**Adjusting the pressure to reach a set minimum direct gap in ZrTiS4 (P-4m2)**

The pressure at which the minimum direct gap of ZrTiS4 (P-4m2) attains 1.032 eV, within 0.006 eV, was located by means of HSE06+D3(BJ) calculations in the unnamed code. The geometries were taken from earlier relaxations performed with LDA. Runs are available at 0, 4, 8, 12 and 16 GPa and at no other settings.

An initial calculation at 0 GPa returned 1.158 eV.

An extreme setting was used for the first run, and its value exceeded the target. The remaining candidates therefore all lay to one side of it. Moving to 8 GPa gave 1.108 eV.

From a linear estimate through the last two runs, the target should be reached at roughly 20.2 GPa. At 16 GPa, the closest accessible setting, the value was 1.034 eV.

The result is within the tolerance, and no further runs were needed. In total the search took three runs.